# Worked example: a target minimum direct gap among films with (100) faces

Which of these 11 films with (100) faces reaches a minimum direct gap of 1.9 eV, within 0.1 eV? Candidates are calculated singly with r2SCAN in VASP 6.6.1. Start from mean nearest-neighbour distance, known for each candidate from earlier calculations.

```
candidate,crystal structure,film,mean nearest-neighbour distance (Å)
GaB2N3(100),Imm2,5.4 Å,1.5573
Sn4PbSe5(100),I4/mmm,4.2 Å,2.7713
AlIn2SbAs2(100),Imm2,6.4 Å,2.5902
In5Sb2As3(100),I-4m2,6.7 Å,2.7020
ScTaO4(100),I-4m2,5.9 Å,1.9348
Ga5As2P3(100),C2,4.4 Å,2.5277
Sc2GeTe4(100),I-4m2,5.8 Å,2.7772
Sr2HfSnO6(100),I4/m,5.7 Å,2.0828
Pb5SeS4(100),C2/m,18.5 Å,2.8336
ZnCd2SeS2(100),I-4m2,8.1 Å,2.4248
HfO2(100),Pca2_1,10.4 Å,1.9950
```

Guide: in earlier results for films with (100) faces, the minimum direct gap is mostly smaller where the mean nearest-neighbour distance is larger.

1. We start with Sn4PbSe5(100): 1.6 eV.
2. The result is below the target, so we move to a smaller mean nearest-neighbour distance and take In5Sb2As3(100), at 2.7020 Å. Result: 0.8 eV.
3. The value for In5Sb2As3(100) is further off than before, against the rule of thumb. Mean nearest-neighbour distance is not all that matters, and the search continues. Since the value is too low, ZnCd2SeS2(100) follows, its mean nearest-neighbour distance being smaller at 2.4248 Å. It yields 1.9 eV.

This crystal meets the tolerance and ends the search.